Calculations with r2SCAN, performed in GPAW 26.7.0, were used to establish at which biaxial strain in the (0001) plane the mean nearest-neighbour distance of Si2Ge (P-3m1) came to 2.3550 Å within a tolerance of 0.0010 Å. No settings other than -2, -1, 0, +1 and +2 % could be used for the runs.

The search began at +2 %, where the result was 2.3816 Å. The current value was too high, and because stretching a crystal usually moves its atoms apart, the search turned to the side this implied. At +1 % the result was 2.3754 Å. A linear estimate from the last two runs placed the target near -2.3 %. The run was made at the closest available setting, -2 %, and gave 2.3553 Å. As this was within the tolerance, the search stopped at that point.